This search goes through 10 crystals that contain cobalt to find one with a density of states near the Fermi level of 0.589 states/eV per atom, within 0.030 states/eV per atom. The density of states near the Fermi level is calculated with PBE in SIESTA, one candidate at a time. As a preparation step, all crystal structures were relaxed with PBEsol. The mean atomic mass of each candidate is already known, as listed in the table below.

| candidate | structure | mean atomic mass (u) |
|---|---|---|
| CoNiPtSi6 | P3m1 | 53 |
| CoB4 | Pnnm | 20 |
| FeCoNi | Imm2 | 58 |
| Co3PdSi4 | R3 | 49 |
| Fe3CoAu2 | P3m1 | 103 |
| Co2Ni3RuSi3 | Amm2 | 53 |
| Fe3CoNiPd | Amm2 | 65 |
| Mn3Al2Co3N2 | Pmmm | 42 |
| AlCoAg2 | P3m1 | 75 |
| CoAg | R-3m | 83 |

What do earlier results for crystals that contain cobalt tell us? Mostly, a higher mean atomic mass goes together with a higher density of states near the Fermi level, and we will let this guide the choice.

We begin with Fe3CoAu2. Its calculated density of states near the Fermi level is 1.206 states/eV per atom. Because the result is too high, we choose FeCoNi, whose mean atomic mass of 58 u is lower. Its result is 1.071 states/eV per atom. The value lies above the target. A crystal with a lower mean atomic mass is therefore next: CoB4, whose mean atomic mass is 20 u. It gives 0.438 states/eV per atom. That falls short, so the next candidate is Mn3Al2Co3N2, with a higher mean atomic mass of 42 u. Its result is 0.820 states/eV per atom. So far the search has not found a match. From the results and the rule that guided the search, the crystal we want should have a mean atomic mass between 20 u and 42 u, yet none of the remaining candidates falls in that range. The closest result came from CoB4, with 0.438 states/eV per atom.